Which of the 15 lead-doped crystals has a change in volume per atom of 4.65 %, give or take 0.20 %? I checked one candidate at a time with LDA calculations in CP2K.

From calculations done before, the distance to the site's neighbours of each candidate is as follows:

```
candidate    crystal structure                                                              defect  mean distance to neighbours (Å)
GaIn3Te2Se2               P3m1                                          Pb-doped, cell of 32 atoms                           2.8105
In4Te3                    R-3m                                          Pb-doped, cell of 28 atoms                           3.1454
Ag2BrCl                   R-3m                                          Pb-doped, cell of 28 atoms                           2.9295
InP                  rock salt                                          Pb-doped, cell of 32 atoms                           2.7948
AlGa4As5                   I-4                                          Pb-doped, cell of 40 atoms                           2.6596
SbTe2                CdI2 type                                          Pb-doped, cell of 27 atoms                           3.1143
GeSb2Te2S2                 R3m                                          Pb-doped, cell of 28 atoms                           2.9747
Al2GaInP4                P-42m                                          Pb-doped, cell of 32 atoms                           2.6078
AlIn2Sb2As                P3m1  Pb-doped, +2% biaxial strain in the (0001) plane, cell of 24 atoms                           2.8274
GeSb2Te4                   R3m                                          Pb-doped, cell of 28 atoms                           3.1199
Al3BAs2P2                 P3m1                                          Pb-doped, cell of 32 atoms                           2.5451
CdP2                    Pna2_1                                          Pb-doped, cell of 24 atoms                           2.5319
Al2PN                     P3m1                                          Pb-doped, cell of 36 atoms                           2.5282
GaInSb2                   P3m1                                          Pb-doped, cell of 36 atoms                           2.8545
ZnGa2O4                 spinel                                          Pb-doped, cell of 28 atoms                           2.2184
```

Among lead-doped crystals, a larger distance to the site's neighbours has mostly gone with a smaller change in volume per atom in earlier results. That steered which candidate I picked next. Starting with Pb-doped GaInSb2, I got a change in volume per atom of 0.89 %. With the result too low, Pb-doped ZnGa2O4 came next because of its smaller distance to the site's neighbours (2.2184 Å). It gave 4.59 %. This one fits, and the search ended after two runs.